We look for the pressure that brings the lattice parameter a of Al10WMo (P312) to 4.8467 Å, allowing a tolerance of 0.0080 Å. The calculations use LDA in VASP. Since calculations could be done at 0, 4, 8, 12 and 16 GPa only, the question must be answered among these values.

We begin at 4 GPa and obtain 4.8002 Å.

With the value too low, the relevant fact is that pressure usually shortens the lattice parameters. Accordingly the next run uses 0 GPa, giving 4.8480 Å. The result is therefore acceptable and no further runs are needed.